The biaxial strain in the (0001) plane that gives HfS2 (CdI2 type) a chosen minimum direct gap

Here, HSE03 calculations in VASP locate the biaxial strain in the (0001) plane that gives HfS2 (CdI2 type) a minimum direct gap of 2.414 eV to within 0.010 eV. The calculations use crystal structures relaxed beforehand with another method, PBE+D3(BJ). Only the settings -3, -2, -1 and 0 % are available for this search.

The initial setting is 0 %, and the result is 2.466 eV. The first result, from a setting at the end of the range, lies above the target. The remaining settings all lie on one side, and the search picks -1 % from them. This run returns 2.415 eV. This result is close enough to 2.414 eV, and the search ends after two runs.